The aim here is to find the biaxial strain in the (110) plane at which Si3N4 (I-43d) attains a minimum optical phonon frequency of 263.50 cm⁻¹, to within 0.80 cm⁻¹. The minimum optical phonon frequency is computed with PBEsol in Quantum ESPRESSO. It should be kept in mind that the calculations were restricted to -4.5, -3, -1.5 and 0 %.

We begin at 0 %, where the calculation yields 272.68 cm⁻¹. With the extreme setting already giving too high a value, the search can only proceed in one direction. The next run therefore uses -1.5 %, and the value it gives is 268.50 cm⁻¹.

The last two runs, joined by a straight line, point to roughly -3.3 %. At -3 %, the closest setting available, the value is 263.01 cm⁻¹. That result is close enough to the target, so no further runs are needed. In total the search took three runs.